Task: tune the pressure until Co4Si3Ge (R3) has a mean nearest-neighbour distance of 2.294 Å, within 0.001 Å. All runs are AM05 in Quantum ESPRESSO 7.5. The available settings are limited to 0, 1.5, 3 and 4.5 GPa, and the answer must be sought among these.

Starting point 0 GPa, result 2.306 Å. 1.5 GPa is the next setting to try, since the current value is too high and pressure usually brings the atoms closer together. It comes out at 2.302 Å. From a straight line through the two latest results, the target should be near 4.5 GPa. At 4.5 GPa, the closest option, the result is 2.294 Å. That matches 2.294 Å within the tolerance. Search finished.